This entry documents a search for the biaxial strain in the (0001) plane at which LaLuO3 (P3m1) attains a volume per atom of 14.033 Å³ (tolerance 0.020 Å³), using SCAN in VASP. Results exist for the settings -2.4, -1.6, -0.8 and 0 % only. Intermediate settings were not computed.

The run at 0 %, the first of the series, gives 14.301 Å³. As stretching a crystal usually gives it more volume, and the value obtained so far was too high, the search continued with −1.6 %. The result was 14.091 Å³. From the last two points, a linear estimate puts the target at roughly −2.04 %. The nearest setting is −2.4 %, where the result is 13.987 Å³. Between the adjacent settings −2.4 % and −1.6 % the result passes 14.033 Å³, but neither setting gives a value within the tolerance. The best available is −2.4 %, which gives 13.987 Å³. Interpolating linearly between the two suggests that the target would be reached near −2.05 %.